### Finding a crystal with a chosen band gap among crystals of space group F-43m

The question is which of 9 crystals of space group F-43m has a band gap of 0.7 eV, within 0.1 eV. I calculate the band gap for one candidate at a time with PBE+D3(BJ) in SIESTA 5.4.2. Known values of the mean nearest-neighbour distance, from earlier calculations, for each candidate:

| candidate | mean nearest-neighbour distance (Å) |
|---|---|
| AlInBi2 | 2.8153 |
| AlInP2 | 2.4271 |
| BaNaSrClO6 | 1.9937 |
| ZnIn4HgS8 | 2.5069 |
| AlInAs2 | 2.5241 |
| InAlSb2 | 2.7248 |
| KAgSnF6 | 2.1904 |
| KAgGeF6 | 2.0491 |
| KAgSiF6 | 1.9443 |

Guide for the search: among crystals of space group F-43m, earlier results show that a larger mean nearest-neighbour distance mostly comes with a smaller band gap.

Run 1: KAgGeF6, with a band gap of 2.1 eV.

The value is above the target. I move to ZnIn4HgS8, whose mean nearest-neighbour distance is larger (2.5069 Å), and obtain 1.0 eV.

From a straight line through the previous two points, I expect the target at a mean nearest-neighbour distance of roughly 2.6318 Å. I calculate InAlSb2 (2.7248 Å), the nearest one left, and obtain 0.5 eV.

The last value is too low. I continue with AlInAs2, whose mean nearest-neighbour distance of 2.5241 Å is smaller, and get 0.7 eV.

This crystal is the one I was looking for, so the search ends here.